Search across 12 crystals of space group P1. Target band gap: 2.89 eV ± 0.20 eV. Each candidate is run with HSE06@PBE in GPAW. All structures were relaxed with r2SCAN before these calculations. Available beforehand: mean atomic mass for every candidate.

```
candidate	mean atomic mass (u)
SiGeSn2O8	38.84
Al2Ga4AsP5	46.89
Pb2BiSb3S6O6	70.95
TaNb5O15	42.16
Rb4B4Se5S7	50.22
Mg3ZnSi2Ge2O12	26.59
Na4Mg2SeS3	31.57
Mg5ZnAl4N8	22.60
Ga4In2SbAs3P2	76.42
Ba3SrMo4O16	47.47
RbK3Sn2I12	109.05
Mg3CdSi2Ge2N8	31.18
```

Earlier results on crystals of space group P1 show a trend: where mean atomic mass is higher, band gap is mostly smaller. Candidates are chosen with this in mind. Starting point TaNb5O15, result 4.61 eV. The result is above target, so Ga4In2SbAs3P2, with a higher mean atomic mass of 76.42 u, is next. It gives 0.90 eV. From a linear estimate, the target lies at a mean atomic mass of about 58.04 u. Rb4B4Se5S7 has 50.22 u and yields 2.94 eV. This crystal meets the target within tolerance. The search stops here.